### Finding a target mean nearest-neighbour distance among crystals that contain gallium

The task is to find, among 9 crystals that contain gallium, a crystal whose mean nearest-neighbour distance is 2.681 Å within 0.020 Å. I run PET-OMAD-S in UPET for one candidate after another.

Below is the mean atomic mass of all candidates, known before the search.

```
candidate,mean atomic mass (u)
GaSi (I-4m2),48.9
SrCaGa8 (Cmmm),68.5
LiGaAgPt (F-43m),94.9
Sc2GaInN4 (Pmmm),41.3
Ga2InSbAs2 (I-4m2),87.6
Ga2CuPSe2 (I-4m2),65.3
GaMoAs (I4mm),80.2
YGa (Cmcm),79.3
Sc5GaN6 (P4/mmm),31.5
```

For crystals that contain gallium, a higher mean atomic mass has mostly gone with a larger mean nearest-neighbour distance in earlier results, and this guides my choice.

For Sc5GaN6, the first candidate, I get a mean nearest-neighbour distance of 2.182 Å.

Since the value is too low, I move to GaMoAs, whose mean atomic mass is higher at 80.2 u. The result is 2.648 Å.

The last two results, joined by a straight line, point to a mean atomic mass of about 83.6 u. I pick Ga2InSbAs2, the nearest remaining candidate with 87.6 u, which gives 2.540 Å.

The rule of thumb fails for Ga2InSbAs2, whose result moved away from the target. Clearly mean atomic mass does not decide everything. I continue. I need a higher value, so I go to a crystal with a higher mean atomic mass. For LiGaAgPt, with 94.9 u, I get 2.676 Å.

I have found my crystal. LiGaAgPt comes to 2.676 Å, after four runs in total.